Target: a refractive index of 2.053, within 0.040, among 13 crystals that contain oxygen. Each candidate is calculated in turn with PBE in VASP.

Each candidate's minimum direct gap, as obtained in earlier calculations, is given in the table.

| candidate | structure | minimum direct gap (eV) |
|---|---|---|
| ScClO | P4/nmm | 4.181 |
| NaHO | P2_1/m | 2.852 |
| ZrSi3O8 | P3 | 5.094 |
| HfSi3O8 | P3 | 5.010 |
| BaTi2PbO6 | Amm2 | 2.783 |
| Hf2TiSnO8 | P-42m | 3.218 |
| ZnCdGe2O6 | R3 | 1.782 |
| MgTiO3 | R3c | 3.573 |
| HfGeO4 | P2/c | 3.830 |
| LaAgSO | P4/nmm | 1.341 |
| CO2 | P6_322 | 5.726 |
| Sr2ZrTiO6 | I4/m | 2.625 |
| HfSnO4 | P-42_1m | 2.371 |

Earlier results for crystals that contain oxygen show that those with a larger minimum direct gap mostly have a lower refractive index, which guides the choice.

1. The first candidate is HfSnO4, with a refractive index of 2.143.
2. To lower the result, Sr2ZrTiO6 is chosen for its larger minimum direct gap of 2.625 eV. It gives 2.311.
3. The result for Sr2ZrTiO6 runs against the rule of thumb and away from the target, showing that more than the minimum direct gap counts. The search goes on. To lower the result, MgTiO3 is chosen for its larger minimum direct gap of 3.573 eV. It gives 2.244.
4. This is too high, so a crystal with a larger minimum direct gap is next: ScClO, at 4.181 eV. It gives 1.980.
5. A straight line through the last two points meets the target at a minimum direct gap of about 4.013 eV, so HfGeO4 (3.830 eV) is next. It gives 2.051.

This lies within tolerance, so this crystal is the one sought.